At which biaxial strain in the (0001) plane does the density of Nb3SnPb2O9 (P-3m1) reach 8.07 g/cm³, within 0.01 g/cm³? I answer this with PET-OMAD-S calculations in UPET 0.3.1. My calculations cover -1.6, -0.8, 0, +0.8 and +1.6 % and nothing else.

Starting at 0 %, I get 8.03 g/cm³. Because stretching a crystal usually lowers its density and the current value is too low, the next setting to try is -1.6 %. It gives 8.10 g/cm³. From a straight line through the last two points, the target should lie at about -0.91 %. The closest setting I can use is -0.8 %, and it gives 8.07 g/cm³. This meets the target: at -0.8 % the value is 8.07 g/cm³, after three runs.

I collect the runs from this section in the following table, in chronological order.

| strain (%) | density (g/cm³) |
|---|---|
| 0 | 8.03 |
| -1.6 | 8.10 |
| -0.8 | 8.07 |